Using PBEsol in the unnamed code, I searched for the pressure at which Li4MgZnSiGeO8 (Pm) has a volume per atom of 9.844 Å³, within 0.030 Å³. Settings other than 0, 1.5, 3, 4.5 and 6 GPa could not be run, so only those values are covered.

Starting at 0 GPa, the result is 10.445 Å³.

So far the result is too high, and pressure lowers the volume per atom. That points to 1.5 GPa, and running it gave 10.278 Å³.

The last two results, joined by a straight line, hit the target at roughly 5.4 GPa. So next is 6 GPa, giving 9.850 Å³.

With that, the target is met within tolerance and no further runs are needed.